Search over thickness of a film with (110) faces for a target electron affinity in TiO2 (I4_1/amd)

Calculations with PBEsol in VASP 6.6.1 are used to find the thickness of a film with (110) faces at which the electron affinity of TiO2 (I4_1/amd) equals 4.16 eV to within 0.02 eV. The available settings are limited to 4, 6.7, 9.3 and 12 Å, and no runs are possible in between.

A first run at 6.7 Å gives a value of 4.34 eV.

Above target. A run at 4 Å is added to determine the direction and returns 4.17 eV. This is within tolerance of the target, and the search ends.